# Crystals that contain silicon: selection by elastic constant C44

Among 14 crystals that contain silicon, a crystal with an elastic constant C44 of 144.8 GPa ± 5.0 GPa is sought. Candidates are calculated one by one with PET-OMat-S in UPET.

For each candidate, the formation energy from earlier calculations is as follows.

| candidate | structure | formation energy (eV/atom) |
|---|---|---|
| TiCo6Si3Sn3 | P3m1 | −0.225 |
| ZrNiRuSi2 | I-4m2 | −0.774 |
| ScCdSi | P-6m2 | −0.251 |
| Si2Ge3Sn3 | P3m1 | 0.137 |
| Co3PdSi3Ge | R3 | −0.410 |
| BeCdSi2P4 | I-4 | −0.263 |
| CoNiMoSi3 | R3m | −0.252 |
| TiCo6Si6 | P6/mmm | −0.566 |
| Si2C | Fd-3m | 0.678 |
| BaSi2 | P4_332 | −0.305 |
| YTaBe2Si2 | P-3m1 | −0.516 |
| Si7GeC8 | P3m1 | −0.174 |
| Ti2NbSiC2 | P-6m2 | −0.775 |
| Mg2Si | antifluorite | −0.148 |

The selection uses a trend seen in earlier results for crystals that contain silicon: a higher formation energy mostly comes with a lower elastic constant C44.

First, Si2Ge3Sn3 is calculated, giving 24.9 GPa.

Below target, so the next choice is Ti2NbSiC2, with a lower formation energy of −0.775 eV/atom. It yields 148.3 GPa.

This meets the target within the tolerance, and the search among the crystals ends here.